Among 11 crystals that contain oxygen, I want the one whose effective electron mass comes to 0.224 mₑ within 0.010 mₑ. The effective electron mass is calculated with PBE in the unnamed plane-wave code, candidate by candidate. I collect the minimum direct gap of each candidate from earlier calculations in the table below.

```
candidate  structure  minimum direct gap (eV)
Mg2ZnCdO4        R3m                    1.403
Li2TaSbO6         R3                    3.402
TaNbAg2O6       P4/m                    1.364
ZrSnPb2O6     P4/mmm                    2.385
Sr2ZrHfO6      Fm-3m                    3.527
SiGe2SnO8       Pmmm                    1.267
Mg2HfSnO6         R3                    3.745
Zn3CdO4           Pm                    0.341
LuYAl2O6      P4/mmm                    3.622
Cd2SiSnO6         R3                    1.555
BaCaSn2O6     P4/mmm                    0.996
```

For crystals that contain oxygen, earlier results suggest that the effective electron mass is mostly larger where the minimum direct gap is larger. I pick candidates on that basis.

The first crystal I calculate is Mg2HfSnO6, with an effective electron mass of 0.401 mₑ.

That is above the target. I move to a smaller minimum direct gap and take ZrSnPb2O6 (2.385 eV), which gives 0.302 mₑ.

Taking the last two results as a straight line, the target lies at a minimum direct gap near 1.313 eV, so I calculate SiGe2SnO8 (1.267 eV) next: 0.227 mₑ.

This is the crystal I was looking for, and the search ends after three runs.